Sought: the biaxial strain in the (001) plane that gives HfO2 (P2_1/c) a minimum direct gap of 4.304 eV ± 0.010 eV. Method: PBEsol. Program: Quantum ESPRESSO. Calculations are available only at -3, -1.5, 0, +1.5 and +3 %.

The search begins at 0 % with a result of 4.131 eV. The value falls short of the target. One run does not show which way to go, so the next is at -1.5 %, giving 4.166 eV. The value moved toward the target without reaching it, so the setting is taken further, to -3 %. Result: 4.305 eV. This meets the target within the tolerance. No further runs were made.

Complete list of runs, in order of execution:

```
strain (%)	minimum direct gap (eV)
0	4.131
-1.5	4.166
-3	4.305
```